### Tuning the volume per atom of LiAu2Sb2 (I4/mmm) through the pressure

The aim is to find the pressure at which the volume per atom of LiAu2Sb2 (I4/mmm) reaches 25.715 Å³, within 0.040 Å³. Calculations with PBE in GPAW 26.7.0 are used to answer this. The choice is limited to 0, 0.5, 1 and 1.5 GPa, because runs were possible only at these settings.

Starting at 1 GPa gives a value of 25.154 Å³.

Up to this point the value was too low. It is known that pressure lowers the volume per atom, so the search moved to 0 GPa and obtained 25.709 Å³.

This is within the tolerance, so the search ended after two runs.